**Finding the strain along [0001] under uniaxial stress that gives Zn2TeSe (R3m) a chosen volume per atom**

Let me now determine at which strain along [0001] under uniaxial stress the volume per atom of Zn2TeSe (R3m) equals 25.90 Å³ to within 0.03 Å³. I calculate it with Stillinger-Weber, running LAMMPS. For this question I work with the settings -2, -1, 0, +1 and +2 % only, because those are the ones at which a run can be done.

The first run, at 0 %, gives 25.64 Å³. So far the result is too low, and I know that stretching a crystal usually gives it more volume. That points me to +2 %. It gives 25.90 Å³. That is within the tolerance, so I stop here.